Search over biaxial strain in the (001) plane for Hf2Nb2CrN5 (I4/mmm): the strain normal to the plane should come to -1.24 % within 0.10 %. Calculations: PBEsol, VASP. Calculations can be done at -2.4, -1.2, +1.2 and +2.4 % only.

Run 1 at -2.4 % yields 1.54 %. The value so far is too high. Since a crystal that is stretched in a plane usually gets thinner across it, the next setting is +1.2 %, which gives -0.65 %.

From a linear estimate, the target lies at about +2.2 %. Running the nearest setting, +2.4 %: -1.18 %. That lies close enough to the target of -1.24 %, and the search stops here after three runs.